## Finding the biaxial strain in the (0001) plane at which YScInN3 (P3m1) reached a chosen density

For YScInN3 (P3m1), the biaxial strain in the (0001) plane was varied to bring the density to 6.297 g/cm³, within 0.030 g/cm³. Each run was a PET-OMAD-S calculation in UPET. The only settings at which runs could be carried out were -3, -1.5, 0, +1.5 and +3 %.

I started at +1.5 %, which gave 6.237 g/cm³. At this point the value was too low. From physics, stretching a crystal usually lowers its density. Following this, -1.5 % was run next and gave 6.508 g/cm³. The results at -1.5 % and +1.5 % were on either side of the target, so a run was made at 0 % in between. It gave 6.368 g/cm³. The search stopped with no setting inside the tolerance. Between the neighbouring settings 0 % and +1.5 % the result passed 6.297 g/cm³, but neither point was near enough. The closest was +1.5 %, which gave 6.237 g/cm³. Drawing a straight line between the two results gave roughly +0.8 % for the target.